We look for the biaxial strain in the (001) plane that brings the mean nearest-neighbour distance of Si5GeN8 (Pm) to 1.7506 Å, within 0.0004 Å, using PBEsol calculations in VASP. Only the settings 0, +0.75, +1.5 and +2.25 % are available for calculation.

Starting at 0 %, we get 1.7419 Å. The value so far is too low. Since stretching a crystal usually moves its atoms apart, the next run moves to +0.75 %, which gives 1.7449 Å. Fitting a straight line to the last two runs, we expect the target at about +2.18 %. The run at +2.25 %, the nearest setting, returns 1.7507 Å. This one is within the tolerance, and the search finishes.